**Selecting one of the crystals of space group R3m by its mean nearest-neighbour distance**

Out of 12 crystals of space group R3m, I want one whose mean nearest-neighbour distance comes to 2.1735 Å within 0.0300 Å. The calculations use PBEsol in GPAW 26.7.0, and I do them for one candidate at a time. The mean atomic mass of each candidate is known in advance, as listed here.

\begin{tabular}{lr}
\hline
candidate & mean atomic mass (u) \\
\hline
AlAgAu & 110.6 \\
TiVSiC & 34.7 \\
SnPbTeS & 121.4 \\
NaAsCO & 31.5 \\
NaNbO3 & 32.8 \\
Ge3SnTe4 & 105.9 \\
LiFe6Ge3Sn & 61.7 \\
ZnPbTe2 & 131.9 \\
MnAgBr2 & 80.7 \\
NiS & 45.4 \\
Li3NbTe3S & 66.1 \\
LiFe6Si3Ge & 45.4 \\
\hline
\end{tabular}

Earlier results for crystals of space group R3m show that those with a higher mean atomic mass mostly have a larger mean nearest-neighbour distance. I used this to guide the choice.

Starting with MnAgBr2, I obtain a mean nearest-neighbour distance of 2.5162 Å. The value lies above the target, which points to a lower mean atomic mass. The next candidate is NiS, with 45.4 u, and it yields 2.2114 Å. Since the result is above the target, I picked a crystal with a lower mean atomic mass: TiVSiC, at 34.7 u. It gives 2.1838 Å. The result meets the target value 2.1735 Å, so this is the crystal I was looking for.